For HgSe (P3_221), the biaxial strain in the (11-20) plane is to be found at which the minimum direct gap equals 1.19 eV within 0.01 eV. To this end, a series of calculations is performed in VASP with r2SCAN+D3(BJ). Runs were possible at -1.5, 0, +1.5 and +3 % only, and the discussion below is confined to these settings.

As a starting point, the calculation at +1.5 % gives 1.14 eV. As the value falls short of the target and the direction of change is not yet known, a second run is carried out at +3 %. It gives 1.20 eV. As this value is within the tolerance of the target, the search is concluded, having required two runs in total.